Finding the biaxial strain in the plane normal to [001] at which SnBi2Te4 (R-3m) has the desired volume per atom

The aim is to find the biaxial strain in the plane normal to [001] at which the volume per atom of SnBi2Te4 (R-3m) comes to 32.99 Å³, within 0.05 Å³. Calculations with PBE+D3(BJ) in the unnamed plane-wave code are used for this. The runs are restricted to the settings -2.71, -1.33, -1.18, 0, +0.36 and +0.78 %. Intermediate values cannot be computed.

The search begins at +0.36 %, with a result of 33.14 Å³.
As stretching a crystal usually gives it more volume, and the present result is too high, the setting 0 % lies on the appropriate side. Its run gives 33.02 Å³.
The result lies within the tolerance of the target value, so the search is complete after two runs.